The aim here is a density of 4.08 g/cm³ for BeIBr (Ima2), to within 0.01 g/cm³, by adjusting the biaxial strain in the (001) plane. Each trial is a calculation with PET-MAD-S 1.6+D3(BJ) in UPET. Only the following settings can be computed: -3.6, -2.4, -1.2 and 0 %.

A first calculation at 0 % yields 3.89 g/cm³.

With the current result too low, physics offers a clear hint: stretching a crystal usually lowers its density. Following that hint, the search moves to -2.4 %, which gives 4.01 g/cm³.

The last two points, joined by a straight line, suggest about -3.8 %. So the next run is at -3.6 %, the nearest setting, with a result of 4.07 g/cm³.

That result lies within the tolerance, and the search ends here, after three runs.